Among 13 crystals that contain arsenic, we looked for one with a band gap of 0.728 eV, allowing 0.070 eV, and evaluated the candidates one by one with SCAN in GPAW. Each structure was first relaxed with r2SCAN, and these calculations started from the result. The candidates and their known mean atomic mass are as follows.

```
candidate	structure	mean atomic mass (u)
Al2InAs2P	Imm2	58
GaAl3As4	Pm	56
In5AsP4	Cm	77
Al7GaAs8	P-4m2	54
Ga2InAs2P	Imm2	73
SrZn2As2	P-3m1	74
Al3GaSb2As2	Pm	68
In6AsP5	C222	77
Ga6As5P	Cm	69
GaInAsP	R3m	73
NbRuAs	half-Heusler	90
InAs	wurtzite	95
SrHg2As2	P-3m1	128
```

Since crystals that contain arsenic with a higher mean atomic mass have mostly shown a smaller band gap in earlier results, the candidates are chosen with this in mind.

The first candidate is SrHg2As2, whose band gap comes out as 0.000 eV. As this falls short of the target, we moved to InAs, a crystal with a lower mean atomic mass (95 u), which gives 0.000 eV. Since the result is too low, we chose Ga6As5P, whose mean atomic mass is lower at 69 u, and obtained 1.029 eV. This is too high, so we turned to a crystal with a higher mean atomic mass: In5AsP4, whose mean atomic mass is 77 u, gives 0.671 eV. The target, 0.728 eV, is thus matched within the tolerance, and the search ends with this crystal after four runs.